### A worked search: effective hole mass across crystals of space group P1 that contain sulfur

Which of 10 crystals of space group P1 that contain sulfur has an effective hole mass of 0.363 mₑ, to within 0.040 mₑ? We calculate the effective hole mass for one candidate at a time, using PBEsol in GPAW 26.7.0. The table below lists the band gap of each candidate, taken from earlier calculations.

```
candidate      band gap (eV)
ZrZnCu2Se3S              0.8
Na10In2Se3S5             1.8
MgZnCd2Te3S              1.1
ZnHgSnSe3S               0.8
Zr2Hf2TeSe3S4            1.3
Ga4TeSe2S3               1.0
Ga4Te3Se2S               1.0
Sn4Se5S3                 1.2
Rb4B4Se5S7               1.8
Rb4B4Se9S3               1.6
```

For crystals of space group P1 that contain sulfur, earlier results suggest that the effective hole mass is mostly larger where the band gap is larger. This is our guide in choosing the next candidate.

First, Rb4B4Se9S3: the calculation gives 1.068 mₑ. Since the value is too high, we look for a smaller band gap. Ga4TeSe2S3 has 1.0 eV, and its result is 0.366 mₑ. That is close enough to the target of 0.363 mₑ, so the search ends with this crystal.